## Tuning the lattice parameter a of CuIrWMo (Pmm2) by varying the pressure

Goal: the pressure at which CuIrWMo (Pmm2) has a lattice parameter a of 2.6953 Å, within 0.0030 Å. Calculations with PBEsol in Quantum ESPRESSO. Runs are possible only at 0, 5, 10 and 20 GPa.

The first setting, 10 GPa, gives 2.6833 Å. Value too low. Because pressure usually shortens the lattice parameters, the search moves to 0 GPa. Result: 2.7109 Å.

The last two points, joined by a straight line, give about 5.7 GPa. Closest available is 5 GPa, giving 2.6965 Å. The target of 2.6953 Å is met within tolerance, so the search stops here.

The runs are collected in the table below, earliest first.

```
pressure (GPa)   a (Å)
10              2.6833
0               2.7109
5               2.6965
```